## Selecting from crystals with the zinc-blende structure by band gap

One candidate at a time, calculations with PW91 in GPAW 26.7.0 determine the band gap until one of 13 crystals with the zinc-blende structure gives 1.435 eV within 0.060 eV.

Earlier calculations give the mean nearest-neighbour distance of each candidate, as the following table lists.

| candidate | mean nearest-neighbour distance (Å) |
|---|---|
| InN | 2.18 |
| GaP | 2.40 |
| BAs | 2.08 |
| InP | 2.57 |
| ZnO | 1.99 |
| InAs | 2.67 |
| AlSb | 2.69 |
| ZnTe | 2.67 |
| AlAs | 2.48 |
| HgTe | 2.88 |
| SiC | 1.90 |
| GaSb | 2.69 |
| BN | 1.57 |

Earlier results for crystals with the zinc-blende structure show that those with a larger mean nearest-neighbour distance mostly have a smaller band gap. This guides the choice of candidates.

A calculation for GaSb, the first candidate, gives a band gap of 0.000 eV.

The result falls short of the target. The search moves to a smaller mean nearest-neighbour distance and takes InN (2.18 Å), which gives 0.000 eV.

The value is too low, so BN, with a smaller mean nearest-neighbour distance of 1.57 Å, comes next and gives 4.517 eV.

The last two results, joined by a straight line, point to a mean nearest-neighbour distance of about 1.99 Å. ZnO (1.99 Å) lies nearest and gives 0.665 eV.

A linear estimate from the last two results places the target near a mean nearest-neighbour distance of 1.91 Å. The closest candidate left is SiC, at 1.90 Å, which yields 1.410 eV.

With this match, the search concludes after five runs.